**Reaching a chosen volume per atom in Si4GeC3 (Pmm2) by adjusting the pressure**

This work finds, by rev-vdW-DF2 calculations with VASP, the pressure for which the volume per atom of Si4GeC3 (Pmm2) equals 13.00 Å³ to within 0.05 Å³. Runs are available at 0, 2, 4, 6 and 8 GPa and at no intermediate values.

Initially, at 6 GPa, the value is 12.83 Å³. The value so far is too low. Since pressure lowers the volume per atom, the next run uses 2 GPa and gives 13.39 Å³. A straight line through the last two runs reaches the target near 4.8 GPa. The nearest available setting, 4 GPa, gives 13.10 Å³. The search ends without a match. Results for 4 GPa and 6 GPa, which are adjacent settings, bracket the target of 13.00 Å³, but both fall outside the tolerance. Of the two, 4 GPa comes closest at 13.10 Å³. Linear interpolation places the target near 4.7 GPa.

For reference, each run is given below in chronological order.

| pressure (GPa) | volume per atom (Å³) |
|---|---|
| 6 | 12.83 |
| 2 | 13.39 |
| 4 | 13.10 |